You want to know what thickness of a film with (10-10) faces brings the band gap of AlSb (wurtzite) to 1.08 eV, give or take 0.02 eV. I find out with PBE in VASP 6.6.1. The available runs cover 3.8, 7.6, 11.4 and 15.2 Å, with nothing in between.

The first run, at 15.2 Å, gives 0.98 eV. A value below the target came from the very first run, which used an extreme setting. Only the settings on the opposite side are left, and 7.6 Å is tried next, giving 1.09 eV. It falls within the tolerance, which ends the search after two runs.